### Finding the pressure that gives Al3As2P (P3m1) a chosen lattice parameter a

This search asks which pressure gives Al3As2P (P3m1) a lattice parameter a of 3.9602 Å, with a tolerance of 0.0030 Å. The answer comes from a series of calculations with SevenNet-l3i5 in SevenNet. Only 0, 1, 2, 3 and 4 GPa are available as settings for the runs, and any answer must be chosen from among them.

The first run is made at 0 GPa and gives a value of 3.9926 Å. Since the result so far is too high and since pressure usually shortens the lattice parameters, the sensible next step is 2 GPa. Running it gives 3.9598 Å. The result lies within the tolerance, which means the search is finished. Reaching 3.9602 Å took two runs. Interpolating between the calculated points, we estimate that the value would be exactly 3.9602 Å at roughly 1.98 GPa.